At what biaxial strain in the (100) plane does the density of states near the Fermi level of AuRuGe2 (Pmn2_1) reach 0.27 states/eV per atom, within 0.01 states/eV per atom? Calculations with PBEsol in VASP were used to find out. Bear in mind that we can only look at -2, -1, 0, +1 and +2 %, since those are the settings for which runs can be done here.

The search begins at 0 %, which gives 0.32 states/eV per atom. Too high so far, and one point is not enough to choose a direction. The second run, at -2 %, gives 0.25 states/eV per atom.

A straight-line estimate through the last two runs lands at about -1.4 %. Since -1 % is the nearest available setting, that was run next, giving 0.27 states/eV per atom. This is within the tolerance of the target, so the search stops here after three runs.